Among 9 films with (100) faces that contain titanium, one is sought whose density of states near the Fermi level equals 1.5 states/eV per atom to within 0.1 states/eV per atom. Calculations with PBEsol in VASP are made for a single candidate at a time. The mean nearest-neighbour distance of each candidate is known from earlier calculations and is listed below.

| candidate | crystal structure | film | mean nearest-neighbour distance (Å) |
|---|---|---|---|
| TiNiSi(100) | Pnma | 12.2 Å | 2.36 |
| TiNbO4(100) | I-4m2 | 3.9 Å | 1.87 |
| ZrTiSi2(100) | Pmn2_1 | 9.2 Å | 2.50 |
| ZrTi(100) | Pmmn | 6.1 Å | 2.82 |
| Ti2Ga3Ge3(100) | – | 8 Å, Ge at the surface | 2.65 |
| LaTiSi2(100) | Pmn2_1 | 9.3 Å | 2.59 |
| TiNiSiGe(100) | Pmn2_1 | 3.8 Å | 2.40 |
| Ti3AlSi2(100) | – | 10 Å, Al at the surface | 2.47 |
| TiVO4(100) | Cmmm | 9.7 Å | 1.85 |

For films with (100) faces that contain titanium, previous results indicate that the density of states near the Fermi level is mostly higher where the mean nearest-neighbour distance is larger, and the search makes use of this.

A first calculation, for TiVO4(100), returns 0.3 states/eV per atom. The result lies below the target. The next choice, ZrTi(100), has a larger mean nearest-neighbour distance of 2.82 Å and gives 1.5 states/eV per atom. This crystal is therefore the one being looked for.